The aim was to find the share of Ni replaced by Ru at which NiSi2 (fluorite) attained a density of 5.462 g/cm³ within 0.050 g/cm³. Calculations were performed with RPBE in the unnamed code. Only the settings 0, 25, 50, 75 and 100 % were available for the calculations.

At 50 %, the initial run resulted in 5.199 g/cm³. The result fell short of the target. Since one run could not indicate the direction, a further run followed at 25 %, which gave 4.940 g/cm³. Drawing a straight line through the last two points gave an estimate of about 75 %. The nearest available setting was 75 %, which gave 5.428 g/cm³. This value fell within the tolerance, so the search was concluded after three runs.